The goal is a lattice parameter c of 19.16 Å for MgRuP2 (R3m), with a tolerance of 0.03 Å, and the setting we vary is the pressure. Each run is a PET-OMAD-S calculation in UPET. The set of possible runs is limited to 0, 1, 2, 3 and 4 GPa.

The first run, at 0 GPa, gives 19.28 Å. The current value is too high. It is known that pressure usually shortens the lattice parameters. Following that, the next setting is 2 GPa, with a result of 19.02 Å. A linear estimate from the last two points puts the target near 0.9 GPa. So we go to 1 GPa, the closest available setting, and get 19.15 Å. Since this is within the tolerance of the target value, there is no need for another run.